At which thickness of a film with (010) faces does the net spin moment per atom of CrSb2 (Pnnm) reach 1.04 μB? A deviation of 0.01 μB is allowed. The runs use PBEsol in GPAW. The settings at which a calculation may be performed are restricted to 6.8, 10.1, 13.5 and 16.9 Å.

The first result is 0.93 μB. It comes from the run at 13.5 Å.

This is too low. One run does not show which way to go. So the second run is at 16.9 Å. It gives 0.88 μB.

Wrong direction. The next setting is 10.1 Å, on the opposite side. Its result is 1.04 μB.

The target is met within the tolerance. That ends the search after three runs.